A target band gap among crystals that contain nitrogen

Here we have 10 crystals that contain nitrogen, and we want the one whose band gap is 4.489 eV, give or take 0.200 eV. The band gap of each candidate gets calculated with RPBE in SIESTA 5.4.2, one after the other. These calculations start from structures relaxed earlier with another method, namely PBEsol.

What we have to start with is the mean atomic mass of each one:

```
candidate    structure  mean atomic mass (u)
ScGaN2            R-3m                    36
BN         zinc blende                    12
MnSnSbN           P3m1                    77
ScInN2          Pna2_1                    47
Zr2VN         P6_3/mmc                    62
Hf2V3N5           R-3m                    58
Al5GaN6           P3m1                    24
Ga3In2BN6         P3m1                    44
AlN           wurtzite                    20
Al5AsP2N2          R3m                    30
```

Going by earlier results for crystals that contain nitrogen, those whose mean atomic mass is higher mostly have a band gap that is smaller. That steers the next pick.

We start with ScGaN2, whose band gap comes out as 1.482 eV. This undershoots. The search turns to BN, whose mean atomic mass is lower at 12 u. The result is 4.690 eV. From a straight line through the last two results, we'd want a mean atomic mass around 14 u. That points to AlN (20 u), with a result of 4.378 eV. This is the crystal that meets 4.489 eV, and we stop.